We sought the crystal among 13 crystals that contain rubidium whose band gap is 7.738 eV, within 0.300 eV. The band gap was calculated for one candidate at a time with HSE06 in VASP 6.6.1. Structural relaxation was carried out earlier with a separate method, PBEsol.

The candidates and their known mean atomic mass are listed below.

| candidate | structure | mean atomic mass (u) |
|---|---|---|
| RbSnI3 | cubic perovskite | 116.98 |
| RbK2BiCl6 | Fm-3m | 58.53 |
| CsRbTl2BrCl5 | Imm2 | 88.43 |
| RbNbS3 | Amm2 | 54.91 |
| CsRbTeI6 | F-43m | 123.04 |
| RbKMnF4 | I4mm | 36.50 |
| Rb4NbGaF12 | P-3m1 | 40.69 |
| RbFeF4 | P4/mmm | 36.22 |
| RbAsF6 | R-3 | 34.30 |
| RbFeCl4 | P4/mmm | 47.19 |
| CsRbGeI6 | F-43m | 116.93 |
| RbKAl2F8 | Cmmm | 27.54 |
| RbNaTe | half-Heusler | 78.69 |

In earlier results for crystals that contain rubidium, crystals whose mean atomic mass is higher mostly have a smaller band gap. We rely on this trend when selecting candidates.

The first candidate was CsRbTl2BrCl5, with a band gap of 1.327 eV. The value was too low. The next candidate, RbKAl2F8, has a lower mean atomic mass of 27.54 u, and it gave 9.440 eV. From the last two results, a linear estimate puts the target at a mean atomic mass of roughly 40.31 u. Among those left, Rb4NbGaF12 is nearest with 40.69 u. It yielded 5.281 eV. Drawing a straight line through the last two results gives a mean atomic mass of about 32.92 u for the target. We chose RbAsF6, at 34.30 u, and obtained 7.691 eV. It is therefore the crystal that was looked for. The search required four runs.